# Searching among crystals of two elements for a chosen maximum zone-centre phonon frequency without LO shift

Suppose we need a crystal with a maximum zone-centre phonon frequency without LO shift of 312.42 cm⁻¹, within 4.00 cm⁻¹, and we have 10 crystals of two elements to choose from. The maximum zone-centre phonon frequency without LO shift is calculated with SevenNet-l3i5 in SevenNet 0.13.0, one candidate at a time. The following table lists the candidates together with their mean atomic mass, which is already known.

| candidate | structure | mean atomic mass (u) |
|---|---|---|
| SnC | rock salt | 65 |
| Co12W | Im-3 | 69 |
| Ni2Pd | P-6m2 | 75 |
| Cu3Ru5 | Im-3m | 87 |
| AlFe | CsCl type | 41 |
| Si3Sn | P-4m2 | 51 |
| BaSi | Cmcm | 83 |
| Co5Pd3 | Pm | 77 |
| ZnTe | zinc blende | 96 |
| Co6Cu | Cmcm | 60 |

We can let earlier results guide the search. Among crystals of two elements, those with a higher mean atomic mass have mostly shown a lower maximum zone-centre phonon frequency without LO shift.

To get started, we calculate BaSi and obtain 255.03 cm⁻¹.

This is too low, so we next try a crystal with a lower mean atomic mass: Co12W, whose mean atomic mass is 69 u. It gives 311.75 cm⁻¹.

So this is the crystal we were looking for, with a result close enough to 312.42 cm⁻¹. The search took two runs.